Let me now determine at which biaxial strain in the (100) plane the mean nearest-neighbour distance of Sr2ZrTiO6 (I4/m) equals 2.1163 Å to within 0.0010 Å. I calculate it with PET-MAD-S 1.6, running UPET. My calculations are limited to the following settings: -0.75, 0, +0.75 and +1.5 %.

To start, I take 0 % and get 2.1054 Å. Since the value is too low and stretching a crystal usually moves its atoms apart, I shift to +0.75 %. The result there is 2.1109 Å. From a straight line through the two latest points I estimate about +1.49 %. So I run at +1.5 %, the nearest setting available, and find 2.1163 Å. That meets the target 2.1163 Å within the tolerance, and I stop.

The table below lists all the runs I have just described, in the order in which I made them.

| strain (%) | mean nearest-neighbour distance (Å) |
|---|---|
| 0 | 2.1054 |
| 0.75 | 2.1109 |
| 1.5 | 2.1163 |